This experiment determines, with HSE06 in VASP, the pressure at which Sc2Ge2O7 (C2/m) has a lattice parameter c within 0.0050 Å of 4.8530 Å. The available settings are limited to 0, 3, 6, 9 and 12 GPa, and each run uses one of these.

Starting at 0 GPa, the calculation yields 4.9224 Å. The current result is too high. It is known that pressure usually shortens the lattice parameters, so the search moves to 6 GPa, where the value is 4.8666 Å. The change was in the right sense but too small. A run further along, at 9 GPa, yields 4.8407 Å. The search ends without a match. Settings 6 GPa and 9 GPa are adjacent, and their results bracket the target of 4.8530 Å, yet both fall outside the tolerance. The closest is 9 GPa, giving 4.8407 Å. Linear interpolation between them places the target at about 7.6 GPa.

All calculations performed are summarised in the following table, in chronological order.

```
pressure (GPa)   c (Å)
0               4.9224
6               4.8666
9               4.8407
```